This search looks among 9 films with (100) faces for an ionisation energy of 5.425 eV within 0.080 eV. Each candidate is calculated in turn with PBE+D3(BJ) in CP2K. The crystal structures used here had been relaxed beforehand with r2SCAN.

Listed here is band gap for the candidates, as found in earlier calculations.

| candidate | crystal structure | film | band gap (eV) |
|---|---|---|---|
| AlGa4As5(100) | Imm2 | 6.0 Å | 0.3 |
| Mg2Ge3O8(100) | C2/m | 14.6 Å | 3.1 |
| AlGa2N3(100) | Imm2 | 6.3 Å | 1.9 |
| Al4GaP5(100) | Imm2 | 7.8 Å | 1.5 |
| Ca4P2O(100) | I4/mmm | 9.0 Å | 1.0 |
| GaAlN2(100) | P-4m2 | 4.7 Å | 1.4 |
| AlGa2Sb2As(100) | Imm2 | 4.3 Å | 0.9 |
| BaCdPF(100) | P4/nmm | 10.9 Å | 1.1 |
| SrBiClO2(100) | Cmcm | 8.5 Å | 1.5 |

Earlier results for films with (100) faces show that those with a larger band gap mostly have a higher ionisation energy. This guides the choice among the candidates.

The search begins with Ca4P2O(100), which gives 2.938 eV. Too low. Next is Mg2Ge3O8(100), whose band gap of 3.1 eV is larger, with a result of 5.447 eV. With this result the crystal that was looked for has been found.